At which biaxial strain in the (0001) plane does the mean nearest-neighbour distance of Mn2TeSe (P-6m2) reach 2.7531 Å, within 0.0020 Å? We answer this with PBE calculations in GPAW 26.7.0. Only the settings -1.6, -0.8, 0, +0.8 and +1.6 % are available for runs.

Starting at 0 %, the calculation gives 2.7330 Å.
The value so far is too low. Since stretching a crystal usually moves its atoms apart, the search moves to +1.6 %, which gives 2.7534 Å.
That is within the tolerance, which ends the search after two runs.